What pressure brings the mean nearest-neighbour distance of SrCd4S5 (R-3m) to 2.6754 Å? We accept anything within 0.0030 Å and find it with PBEsol calculations in VASP 6.6.1. The settings we can run are 0, 1.5, 3 and 6 GPa, and those are the only ones available to us.

Starting at 0 GPa, we get 2.7370 Å.

The result is too high. It helps to recall that pressure usually brings the atoms closer together. Following that, we try 1.5 GPa, which gives 2.7199 Å.

The linear estimate from the last two runs is about 5.4 GPa. We take 6 GPa, the nearest setting we have, which gives 2.6765 Å.

Close enough, so no further runs are needed.